# Finding a crystal with a chosen formation energy among crystals of three elements

Search over 11 crystals of three elements for a formation energy of -2.98 eV/atom, within 0.10 eV/atom. One PBE+D3 calculation per candidate, run in SIESTA.

The candidates and their mean nearest-neighbour distances, as found in earlier calculations, are as follows.

```
candidate	mean nearest-neighbour distance (Å)
ZnCdSe2 (P3m1)	2.50
LaIO (P4/nmm)	2.76
RbClO3 (R3m)	1.84
Sr3CdF8 (Pm-3m)	2.45
Ag2IBr (P4/nmm)	2.86
ZnHgSe2 (P3m1)	2.51
SnPbSb2 (R3m)	2.89
Zn4TeSe3 (P-43m)	2.48
Si2As2O (Cmc2_1)	1.97
CaAs2O6 (P-31m)	1.94
SiCO4 (C222_1)	1.44
```

The choice of candidates follows a trend seen earlier for crystals of three elements. Those with a larger mean nearest-neighbour distance mostly have a higher formation energy.

The search starts at Sr3CdF8, which gives a formation energy of -3.71 eV/atom. The result is too low. Moving to a larger mean nearest-neighbour distance, LaIO at 2.76 Å gives -2.99 eV/atom. The search ends with LaIO at -2.99 eV/atom. Target -2.98 eV/atom, two runs in total.